At which pressure does the lattice parameter a of CaSi (Cmcm) reach 4.3223 Å, within 0.0090 Å? Calculations with PBEsol in VASP answer this question. At present, runs can be set up at 0, 2, 4, 6 and 8 GPa only.

At 0 GPa, the first run gives 4.4742 Å. It is known that pressure usually shortens the lattice parameters. As the current value is too high, the next setting is 2 GPa, and it gives 4.4200 Å. A straight line through the last two runs reaches the target at about 5.6 GPa. The nearest available setting is 6 GPa, which gives 4.3272 Å. The target of 4.3223 Å is met within the tolerance, and no further runs are needed.

The table below gives every run in the order of execution.

| pressure (GPa) | a (Å) |
|---|---|
| 0 | 4.4742 |
| 2 | 4.4200 |
| 6 | 4.3272 |